Which of these 10 crystals that contain yttrium has a Debye temperature of 308.2 K, give or take 10.0 K? We work through them one by one with SevenNet-l3i5 runs in SevenNet.

From earlier calculations we already know the volume per atom for every candidate. Here they are:

```
candidate     structure  volume per atom (Å³)
GdY5               Amm2                32.935
YInN2          I4_1/amd                14.013
LaYTaNbO8            P2                13.386
Y2ScAlO6             R3                12.435
YGa2InO6             Cm                12.804
YGa3Cu4O8          C2/m                12.380
LaLuY2O6             Pm                14.334
La2YScBe4O10         P1                11.050
YS            rock salt                21.262
YSc2AlN4           P2/m                11.827
```

For crystals that contain yttrium, past results show volume per atom and Debye temperature mostly moving in opposite directions: a larger volume per atom, a lower Debye temperature. That steers the search.

Run 1 is Y2ScAlO6, and the Debye temperature comes out as 544.3 K.

Too high, so we chose GdY5, with a larger volume per atom of 32.935 Å³. It gives 172.7 K.

Too low, so we chose YS, with a smaller volume per atom of 21.262 Å³. It gives 303.7 K.

This is the crystal we were looking for, found after three runs.